**Finding the strain along [110] under uniaxial stress that gives Si (I4_1/amd) a chosen maximum zone-centre phonon frequency without LO shift**

For Si (I4_1/amd), we searched for the strain along [110] under uniaxial stress at which the maximum zone-centre phonon frequency without LO shift equals 362.29 cm⁻¹ to within 2.00 cm⁻¹, using PBEsol as implemented in Quantum ESPRESSO 7.5. The setting can take only the values -2.4, -1.2, 0, +1.2 and +2.4 %, and no other values were available for the calculations.

We started at 0 %, which gives 342.29 cm⁻¹.

This falls short of the target. A second run, at -1.2 %, is needed to see which way the value moves, and it gives 353.00 cm⁻¹.

Fitting a straight line to the last two points gives an estimate of about -2.2 %. The next run is at the nearest available setting, -2.4 %, and gives 361.57 cm⁻¹.

This is within the tolerance, so the search is complete.

All of the runs described in this section are summarized below, in the sequence in which they were performed.

```
strain (%)  max. phonon at Γ, no LO shift (cm⁻¹)
0                                         342.29
-1.2                                      353.00
-2.4                                      361.57
```